Which of these 11 crystals of space group Amm2 reaches a volume per atom of 28.88 Å³, within 0.70 Å³? We find out by running LDA in CP2K 2026.2 on one candidate after another. Here are the candidates with their known mean atomic mass:

| candidate | mean atomic mass (u) |
|---|---|
| La2I3Br3 | 112 |
| Al2In2SbP3 | 62 |
| Al2In2BiAs3 | 90 |
| ZrSnPb2O6 | 72 |
| Ga2In2Sb3P | 96 |
| ScB5As6 | 46 |
| B4BiP3 | 43 |
| Al4AsP3 | 34 |
| Al2GaB3N6 | 20 |
| B4AsP3 | 26 |
| Ni4Si3Ge | 49 |

The choice is guided by earlier results for crystals of space group Amm2, in which those with a higher mean atomic mass mostly have a larger volume per atom. Starting with B4AsP3, we get 11.78 Å³. Since the result is below the target, we pick Al2In2BiAs3, with a higher mean atomic mass of 90 u. Result: 26.83 Å³. Drawing a straight line through the two latest results, we expect the target near a mean atomic mass of 99 u. We take Ga2In2Sb3P (96 u) and get 28.46 Å³. This is the crystal we were looking for, found after three runs.